This search looked among 9 crystals that contain zirconium for one with a minimum direct gap of 2.59 eV, within 0.07 eV, calculating one candidate after another with PBEsol in the unnamed code. The table below lists the formation energy of each candidate, taken from earlier calculations.

```
candidate	formation energy (eV/atom)
ZrHfSi2O8 (C2/m)	-2.96
BaSrZrTiO6 (Pmm2)	-3.28
ZrAl2PbO6 (P4/mmm)	-2.58
ZrCdN2 (P3m1)	-0.82
Zr2SN2 (P6_3/mmc)	-1.84
BaCaZr2O6 (P4/mmm)	-3.28
CaZr2PbO6 (I-42m)	-2.92
Zr3HfO8 (Pmmm)	-3.48
ZrHfO4 (P4/mmm)	-3.48
```

Earlier results for crystals that contain zirconium showed that those with a higher formation energy mostly had a smaller minimum direct gap. This guided the choice of candidates.

1. The calculation for ZrCdN2, taken first, gave 1.34 eV.
2. The value was below the target. A lower formation energy was needed, and ZrAl2PbO6, at -2.58 eV/atom, gave 2.65 eV.

That result was within the tolerance, and the search among the crystals ended with this one.